Which of the films that contain zirconium has the wanted density of states near the Fermi level

Using PBE in VASP 6.6.1, we calculate the density of states near the Fermi level of 14 films that contain zirconium one at a time until one lies within 0.03 states/eV per atom of 2.01 states/eV per atom. Previous calculations provide the mean nearest-neighbour distance of each candidate. The table lists them.

| candidate | crystal structure | film | mean nearest-neighbour distance (Å) |
|---|---|---|---|
| Zr4Hf2C3N3(100) | C2/m | 9.8 Å | 2.1990 |
| Zr10Zn3Au2(100) | – | 8 Å, Au at the surface | 2.8915 |
| YZr2Cu3(110) | – | 7 Å, Zr at the surface | 2.8276 |
| Zr3N2(0001) | R-3c | 10.5 Å | 2.1840 |
| ZrTiSi4(110) | F222 | 8.6 Å | 2.5426 |
| Zr3Al(111) | Cu3Au type | 5.1 Å | 2.9293 |
| Zr2AlNi(001) | – | 8 Å, Al at the surface | 2.6332 |
| Zr2Ni(101) | I4/mcm | 10.2 Å | 2.6414 |
| ZrAlNi(10-10) | P-62m | 6.0 Å | 2.5442 |
| ZrTiGe2(010) | Amm2 | 3.9 Å | 2.6883 |
| ZrC(001) | rock salt | 14.1 Å | 2.3071 |
| Zr4C3N(11-20) | R-3m | 5.0 Å | 2.2677 |
| Zr2NiPt(010) | P2_1/m | 8.4 Å | 2.6126 |
| ZrTe(010) | Pnma | 7.6 Å | 2.8262 |

For films that contain zirconium, earlier results link a larger mean nearest-neighbour distance to a higher density of states near the Fermi level in most cases. The choice of candidates follows this rule.

We start with ZrC(001) and obtain a density of states near the Fermi level of 0.16 states/eV per atom. This is too low, so the next candidate has a larger mean nearest-neighbour distance: Zr10Zn3Au2(100), with 2.8915 Å. It gives 1.18 states/eV per atom. The result falls short of the target. We pick a crystal with a larger mean nearest-neighbour distance, Zr3Al(111) at 2.9293 Å, and obtain 2.00 states/eV per atom. With this result the target of 2.01 states/eV per atom is met, and the search among the crystals is complete.